Our task is to find a crystal. It should have a band gap of 1.2 eV, within 0.1 eV. The candidates are 11 crystals that contain silicon, and we calculate them one by one with PBEsol in VASP.

The table below lists the mean atomic mass of every candidate. These values are already known.

\begin{tabular}{lr}
\hline
candidate & mean atomic mass (u) \\
\hline
Si13Ge3 (Cm) & 36 \\
CaSiH6 (P1) & 9 \\
Co2Si (Pnma) & 49 \\
Si3N4 (P6\_3/m) & 20 \\
TiSi2 (Cmmm) & 35 \\
SiC (zinc blende) & 20 \\
MoSi2 (P6\_222) & 51 \\
SiC (I-4m2) & 20 \\
Si3N4 (Fd-3m) & 20 \\
Si2GeSn (P-4m2) & 62 \\
Si2N (rutile) & 23 \\
\hline
\end{tabular}

We can use earlier results for crystals that contain silicon. In these, a higher mean atomic mass usually comes with a smaller band gap. So the mean atomic mass helps us choose.

1. We start with Si2N. The calculation gives 0.0 eV.
2. The target is higher than this. We move to a crystal with a lower mean atomic mass. That is CaSiH6, at 9 u. The result is 2.0 eV.
3. The value lies above the target. The next candidate should have a higher mean atomic mass. SiC (zinc blende) has 20 u, and it gives 1.2 eV.

Here we have found the crystal we were looking for. No more candidates need checking.